The volume per atom of ZrHfMo2N4 (P-6m2) is to be brought to 11.469 Å³, within 0.030 Å³, by choosing the biaxial strain in the (0001) plane. Each run is a PBE calculation in VASP. We may carry out runs at -2, -1, 0, +1 and +2 % and at no intermediate or additional settings.

A first calculation at -1 % yields 10.971 Å³.
The value so far is too low. Since stretching a crystal usually gives it more volume, the next setting to try is +1 %, which gives 11.292 Å³.
A linear estimate from the last two runs puts the target near +2.1 %. We take the closest setting, +2 %, and obtain 11.458 Å³.
This falls within the tolerance, which ends the search.

For reference, all of the runs are set out below in the order in which they were made.

<table>
<tr><th>strain (%)</th><th>volume per atom (Å³)</th></tr>
<tr><td>-1</td><td>10.971</td></tr>
<tr><td>1</td><td>11.292</td></tr>
<tr><td>2</td><td>11.458</td></tr>
</table>